Selecting from crystals of three elements by mean nearest-neighbour distance

This search covers 12 crystals of three elements. It seeks a mean nearest-neighbour distance of 2.17 Å (tolerance 0.03 Å) and calculates it with PBE in VASP 6.6.1 for one candidate at a time.

Known mean atomic masses of the candidates:

| candidate | structure | mean atomic mass (u) |
|---|---|---|
| Ca2Sn3Pb3 | P-4m2 | 132.24 |
| TiNiSn | half-Heusler | 75.09 |
| HfMo3N4 | Cmmm | 65.30 |
| Hg2SeS | Cm | 128.05 |
| Zn2SnS3 | I4/mmm | 57.61 |
| B4P3N | R3m | 18.77 |
| In2CuO4 | spinel | 51.03 |
| SrNbO3 | P4/mbm | 45.70 |
| CoNiRu2 | Pmmm | 79.94 |
| FeBrCl | P4/nmm | 57.07 |
| Al4NiPt3 | R3 | 93.98 |
| CoPdGe2 | P2_1 | 77.65 |

Among crystals of three elements, a higher mean atomic mass has mostly gone with a larger mean nearest-neighbour distance in earlier results, and the choice follows this. Hg2SeS is run first and yields 2.63 Å. The result exceeds the target, so the search moves to a lower mean atomic mass: Al4NiPt3 (93.98 u) yields 2.53 Å. Too high, so next is Zn2SnS3, with its lower mean atomic mass (57.61 u). It comes out at 2.53 Å. That is too high, so a crystal with a lower mean atomic mass is next: B4P3N, at 18.77 u. It gives 1.82 Å. Joining the last two results by a straight line points to a mean atomic mass of about 37.92 u. Among the rest, SrNbO3, at 45.70 u, is closest. Its result is 2.17 Å. That matches the target of 2.17 Å, so this is the crystal sought. The search ends after five runs.